## Search among crystals that contain zinc for a given band gap

Aim: to find which of 11 crystals that contain zinc has a band gap of 4.6 eV, within 0.2 eV. The band gap is calculated with rSCAN in VASP, one candidate at a time. Geometries were taken from a prior relaxation with r2SCAN. The candidates with their known mean atomic mass are as follows.

| candidate | mean atomic mass (u) |
|---|---|
| CaZn3F8 (Pm-3m) | 32.4 |
| Mg3Zn5Te8 (Pm) | 88.8 |
| MgZn3O4 (Cm) | 35.6 |
| ZnPbTeS (R3m) | 108.1 |
| MgZnCdO3 (Cm) | 41.7 |
| Zn5HgTe6 (Pm) | 107.8 |
| Zn2Cd2TeSe2S (P2) | 84.1 |
| Zn3CdTe2S2 (Cmm2) | 78.5 |
| Ca3ZnF8 (Pm-3m) | 28.1 |
| ZnCdTe2 (R-3m) | 108.2 |
| Ba2ZnN2 (I4/mmm) | 73.6 |

Among crystals that contain zinc, earlier calculations indicate that a higher mean atomic mass usually goes with a smaller band gap, and the search is guided accordingly. The first candidate is Ba2ZnN2, and its band gap comes out at 0.7 eV. Below target. Next: Ca3ZnF8, lower mean atomic mass (28.1 u). Result: 5.8 eV. Joining the two latest results by a straight line places the target near a mean atomic mass of 38.8 u. MgZnCdO3, with 41.7 u, is the nearest remaining candidate and yields 1.5 eV. On a linear estimate the target corresponds to a mean atomic mass of about 31.9 u. Among those left, CaZn3F8 lies closest with 32.4 u. Its result is 4.6 eV. This crystal is therefore the one sought, and no further candidates are examined.